The question is at which biaxial strain in the (0001) plane the in-plane stress of GePb2S3 (P-3m1) reaches 1.169 GPa, within 0.200 GPa. I answered it with PBEsol calculations in VASP. The only settings I can do runs at are -2.4, -1.2, +1.2 and +2.4 %.

My first run was at -1.2 %, which gives -1.088 GPa. At this point the value is too low. Since more stretching needs more tensile stress, I moved to +2.4 %, which gave 2.025 GPa. The straight line through the last two results hits the target around +1.4 %. The closest setting is +1.2 %, and that gives 1.041 GPa. That falls inside the tolerance, and the search took three runs in total.